Here I look among 14 crystals that contain oxygen for one with a volume per atom of 17.409 Å³ within 0.400 Å³, calculating each candidate in turn with PBEsol in VASP 6.6.1. I use the known mean atomic mass of the candidates, given in the following table.

```
candidate               mean atomic mass (u)
Al3WMo2O12 (C2/m)                       36.0
TaTeO (Pmn2_1)                         108.2
MgIn4CdO8 (F-43m)                       51.7
Cu4SeSO2 (P2_1)                         49.7
NaLiTa2O6 (Cmmm)                        48.8
Ca2Zr2Ni3O8 (I4/mmm)                    37.8
Nd2ZnO4 (I4/mmm)                        59.7
TiSi3O8 (P-4)                           21.7
AuBiSeO (R3m)                          125.2
Li3Fe3PtO8 (R-3m)                       34.1
TcO2 (fluorite)                         43.0
LiMg14MnO16 (P4/mmm)                    20.6
Ba4TiTa2FeO12 (I4/mmm)                  60.3
Lu3MgO (Pm-3m)                         113.0
```

In earlier results for crystals that contain oxygen, the volume per atom is mostly larger when the mean atomic mass is higher. This tells me which candidate to try.

1. First I calculate LiMg14MnO16: 9.285 Å³.
2. Since that falls short, I pick Lu3MgO, with the higher mean atomic mass of 113.0 u. Its result is 20.147 Å³.
3. Too high. I move to a lower mean atomic mass and choose Ba4TiTa2FeO12 (60.3 u), which gives 13.210 Å³.
4. The result is below the target. Next I try TaTeO, whose mean atomic mass is higher (108.2 u), and obtain 17.649 Å³.

The result is within the tolerance, so this is the crystal I wanted.